**Reaching a chosen mean nearest-neighbour distance in Cd2HgSeS2 (P3m1) by adjusting biaxial strain in the (0001) plane**

At which biaxial strain in the (0001) plane does the mean nearest-neighbour distance of Cd2HgSeS2 (P3m1) reach 2.574 Å, within 0.001 Å? To answer this, calculations with PET-OMat-S in UPET are run at several settings. A run is possible at each of -2.4, -1.6, -0.8 and 0 %, and these are the only settings we can use.

Starting at 0 %, we obtain 2.596 Å. The result up to this point is too high. It is known that stretching a crystal usually moves its atoms apart, so the setting has to be shifted accordingly, and with -1.6 % the calculation gives 2.582 Å. The linear estimate based on the two most recent runs is about -2.51 %. Since -2.4 % is the nearest setting available, we calculate there and find 2.574 Å. With this result inside the tolerance, the search stops, having taken three runs in total.